## Selection from crystals of space group P4/mbm that contain oxygen by band gap

Calculations with PBEsol in GPAW were performed for one candidate at a time, to identify which of 9 crystals of space group P4/mbm that contain oxygen has a band gap of 3.85 eV within 0.10 eV. The volume per atom of each candidate, taken from earlier calculations, is listed below.

| candidate | volume per atom (Å³) |
|---|---|
| AgSbO3 | 11.9 |
| AgNbO3 | 11.9 |
| MoTeO6 | 12.9 |
| Sr2MgWO6 | 12.6 |
| SrHfO3 | 13.6 |
| SrSnO3 | 13.2 |
| Sr2HfTiO6 | 12.7 |
| Sr2HfSnO6 | 13.4 |
| Sr2ZrHfO6 | 13.6 |

Among crystals of space group P4/mbm that contain oxygen, a larger volume per atom has mostly gone with a larger band gap in earlier results, and the selection was made accordingly.

The search starts with AgNbO3, which gives 0.79 eV. The value lies below the target. SrSnO3, whose volume per atom is larger at 13.2 Å³, was calculated next and gives 1.76 eV. To raise the result, a candidate with a larger volume per atom was selected: Sr2ZrHfO6, with 13.6 Å³. It gives 3.86 eV. This crystal meets the criterion, and the search stops here.